The aim is to find the biaxial strain in the (001) plane that brings the volume per atom of MgZnAl4O8 (F-43m) to 9.54 Å³ within 0.01 Å³, using rigid-ion Morse calculations performed in LAMMPS 22 Jul 2025. The available runs are restricted to the settings 0, +1.2, +2.4 and +3.6 %.

A first calculation at 0 % gives 9.36 Å³. As the current value is too low and stretching a crystal usually gives it more volume, the search moves to +2.4 %. The result there is 9.49 Å³.

A straight line through the last two runs reaches the target at about +3.3 %. The nearest available setting is +3.6 %, which gives 9.55 Å³. With this result the target of 9.54 Å³ is met within the tolerance, and the search ends.